### A search through crystals of three elements for a given shear modulus

We search 12 crystals of three elements for a shear modulus of 39.9 GPa, within 2.0 GPa. Each candidate needs its own calculation. These use PBEsol in ABINIT 10.8.3.

We start from known values. The table shows the mean nearest-neighbour distance of each candidate, taken from earlier calculations.

| candidate | structure | mean nearest-neighbour distance (Å) |
|---|---|---|
| HfGeO4 | I-4m2 | 1.93 |
| Zn2BeS3 | R3m | 2.20 |
| ZrGeO3 | cubic perovskite | 2.21 |
| Si2CO6 | C2 | 1.48 |
| Cs2BrCl | R-3m | 3.49 |
| Zn2HgTe3 | I-4m2 | 2.66 |
| ScInN2 | P3m1 | 2.11 |
| MgZnSe2 | P3m1 | 2.47 |
| Li3AuO | Pm-3m | 2.11 |
| Ba3MgO | Pm-3m | 2.99 |
| Al4AsP3 | R3m | 2.38 |
| GaAlSb2 | P-4m2 | 2.66 |

Earlier results for crystals of three elements show a trend. Those with a larger mean nearest-neighbour distance mostly have a lower shear modulus. We use this to choose the next candidate.

First comes MgZnSe2. The calculated shear modulus is 19.1 GPa. The last result is too low. We therefore try ScInN2, whose mean nearest-neighbour distance of 2.11 Å is smaller. This gives 41.6 GPa. This crystal meets the tolerance. The search ends after two runs.